**Finding the biaxial strain in the (0001) plane that gives Rh3Pb2S2 (R-3m) the wanted in-plane stress**

The aim is to locate the biaxial strain in the (0001) plane for which Rh3Pb2S2 (R-3m) has an in-plane stress of 1.2 GPa, accurate to 0.3 GPa, and SIESTA 5.4.2 calculations at the optB88-vdW level serve this purpose. Only the settings -1.6, -0.8, +0.8 and +1.6 % are accessible to the calculations, which restricts the comparison to these points.

Starting at +1.6 %, one obtains 2.3 GPa.

The result so far was too high, and since more stretching needs more tensile stress, the next run used +0.8 %, which gave 1.2 GPa.

With 1.2 GPa at +0.8 %, the target of 1.2 GPa is met after two runs.